# Share of S replaced by Se needed for a given mean nearest-neighbour distance in AlWS4 (Cmmm)

The question here is at which share of S replaced by Se the mean nearest-neighbour distance of AlWS4 (Cmmm) reaches 2.5093 Å, within 0.0080 Å. It is answered with SevenNet-l3i5 calculations in SevenNet 0.13.0. Calculations for this entry are available only at 0, 25, 50, 75 and 100 %.

The search begins at 50 %, where the result is 2.4049 Å. The result is below what is sought. To learn which way the setting should change, a second calculation is done at 25 %, which gives 2.3523 Å. By a linear estimate from the last two runs, the target should lie near 100 %. Using the closest available setting, 100 %, gives 2.5136 Å. This result lies within the tolerance, and the search ends.